## A search through crystals of space group Pm for a given minimum direct gap

The task is to find a crystal among 9 crystals of space group Pm whose minimum direct gap is 3.15 eV. A deviation of 0.10 eV is allowed. We calculate one candidate after another with HSE06@PBE in GPAW 26.7.0. These calculations start from structures relaxed with r2SCAN.

The mean atomic mass is already known for each candidate. The table lists it.

```
candidate	mean atomic mass (u)
In4AsP3	78
Cs4ZnHgCl8	77
AlIn2As3	80
BaCaZrHfO6	54
HfGe2N4	54
K4ZnHgCl8	50
Rb4ZnHgCl8	64
YGaIn2N4	56
Mg3Zn5Se8	64
```

Earlier data on crystals of space group Pm help here. In these, the minimum direct gap is mostly smaller where the mean atomic mass is higher. This tells us which candidate to try. BaCaZrHfO6 is calculated first. Its minimum direct gap is 5.54 eV. This is too high. So we pick a crystal with a higher mean atomic mass: Cs4ZnHgCl8, with 77 u. It gives 4.46 eV. The last result is too high. We therefore try AlIn2As3, whose mean atomic mass of 80 u is higher. This gives 0.97 eV. A linear estimate from the last two results points to a mean atomic mass near 78 u. The closest remaining candidate is In4AsP3 (78 u). The result is 1.04 eV. Look at the range of mean atomic mass that the search points to. It runs from 77 u to 78 u. This range follows from the results so far and from the rule that guided the search. None of the remaining candidates lies in it. Of all crystals tried in the four runs, Cs4ZnHgCl8 came nearest, at 4.46 eV. So the search ends without finding the wanted crystal.